For Mo2SeS3 (single layer) I looked for the biaxial strain in its plane that gives a minimum direct gap of 1.50 eV, accepting a deviation of up to 0.01 eV. The calculations were done with PBE in GPAW. Only the following settings can be run: 0, +0.5, +1 and +2 %.

The first run, at 0 %, gives 1.60 eV.
The first run was at the end of the setting range, and its value was too high. With only one direction left, I moved to +0.5 %, which gave 1.55 eV.
The straight line through the last two results meets the target at about +1.00 %. At +1 %, the closest setting, the result is 1.50 eV.
This is close enough to the target of 1.50 eV, and the search ends after three runs.

I list the runs here in the sequence in which I carried them out.

| strain (%) | minimum direct gap (eV) |
|---|---|
| 0 | 1.60 |
| 0.5 | 1.55 |
| 1 | 1.50 |